The question: at which share of As replaced by P does the transverse speed of sound of AlGaIn2As4 (Cm) reach 3.1 km/s, within 0.1 km/s? We answer it with PBEsol calculations in the unnamed plane-wave code. The available settings are 0, 25, 75 and 100 %. No other values can be run.

At 75 %, the first run gives 2.9 km/s.

The value is too low. We do not yet know the direction, so we try 0 %. This gives 2.5 km/s.

Wrong direction. Next run: 100 %, on the other side. Result: 3.1 km/s.

So 100 % is the answer. It gives 3.1 km/s, which meets the target of 3.1 km/s.